**On the biaxial strain in the (001) plane at which Ga2O3 (C2/m) attains a set volume per atom**

At which biaxial strain in the (001) plane does the volume per atom of Ga2O3 (C2/m) come to 11.316 Å³, within 0.030 Å³? Calculations with PBE, run in VASP, are used to answer this. The available settings are limited to -2, -1, 0, +1 and +2 %.

The first run is made at 0 %. Result: 11.003 Å³.

So far the result is too low. It is known that stretching a crystal usually gives it more volume. The next setting was therefore +1 %, which gave 11.161 Å³.

The last two runs, joined by a straight line, point to about +2.0 %. At +2 %, the nearest available, 11.325 Å³ is obtained.

At +2 %, 11.325 Å³ is obtained, which meets the target of 11.316 Å³. This took three runs in all.

The runs are collected in the following table, in the order in which they were carried out.

\begin{tabular}{lr}
\hline
strain (\%) & volume per atom (Å³) \\
\hline
0 & 11.003 \\
1 & 11.161 \\
2 & 11.325 \\
\hline
\end{tabular}